### Finding the strain along [1-100] under uniaxial stress that sets the minimum direct gap of HfSiC2 (P3m1)

We look for the strain along [1-100] under uniaxial stress at which HfSiC2 (P3m1) has a minimum direct gap of 2.102 eV. A deviation of up to 0.020 eV is accepted. Each run is an HSE06@PBE calculation with GPAW. Structure relaxation was done separately, with PBEsol. The list of possible settings is fixed: 0, +1, +2 and +3 %. Runs at other settings are not possible.

Run 1 is at +2 % and gives 2.312 eV. Too high so far. We do not yet know which way to move, so we test +1 %. This gives 2.208 eV.

The last two runs suggest, by a straight line, a setting of about 0.0 %. The closest we can use is 0 %. It gives 2.096 eV. That is close enough to 2.102 eV. We stop after three runs.